At which share of Mg replaced by Ca does the density of MgHgO2 (R-3m) equal 8.016 g/cm³, within 0.070 g/cm³? r2SCAN calculations in the unnamed code are used to answer this. Runs are available at 0, 33.3, 66.7 and 100 % and at no intermediate or further settings.

A first run at 66.7 % results in 7.008 g/cm³. Too low a value was obtained. With only one run the direction is unknown, so a second one is done at 33.3 %. It gives 7.499 g/cm³. The change was in the right direction but too small. Going further, to 0 %, gives 8.002 g/cm³. The result is within the tolerance, which ends the search. In total, three runs were needed.